For MgSiO3 (C2/m), the aim is a band gap of 3.189 eV, within 0.020 eV, by adjusting the thickness of a film with (100) faces. Each run is calculated with PBEsol in VASP 6.6.1. No settings other than 5.2, 10.3, 15.5 and 20.7 Å were accessible to the calculations.

The search starts at 20.7 Å, which gives 3.270 eV. The value from the first run, made at an extreme setting, exceeds the target. With the search thus confined to one side, 10.3 Å follows and gives 3.175 eV. This is close enough to the target, and two runs suffice.